I want the biaxial strain in the (0001) plane at which GaGe2SbTe5 (P3m1) has a mean nearest-neighbour distance of 2.894 Å, to within 0.002 Å. The runs are rev-vdW-DF2 calculations in VASP. Runs are possible at -4.5, -3, -1.5 and 0 % only, so I have to work with those points.

Starting point: 0 %, giving 2.928 Å.
Stretching a crystal usually moves its atoms apart. With the current value too high, that points me to -1.5 %, and the run there gives 2.912 Å.
A straight line through the last two runs reaches the target at about -3.2 %. The nearest available setting is -3 %, which gives 2.895 Å.
This is close enough to 2.894 Å, and the search ends.